Search over strain along [100] under uniaxial stress for a target band gap of SiO2 (C222_1)

We search for the strain along [100] under uniaxial stress that brings the band gap of SiO2 (C222_1) to 7.36 eV ± 0.01 eV, using HSE06 in VASP 6.6.1. Structure relaxation had been done beforehand with PBEsol. Calculations are available only at -2, -1, 0, +1 and +2 %.

Starting from -2 % gives 7.46 eV.

Too high a value from the first run, made at the outermost setting, leaves one side to search. Running 0 % next yields 7.39 eV.

A straight line through the last two runs reaches the target at about +0.9 %. The nearest available setting is +1 %, which gives 7.36 eV.

This meets the target within the tolerance, which ends the search.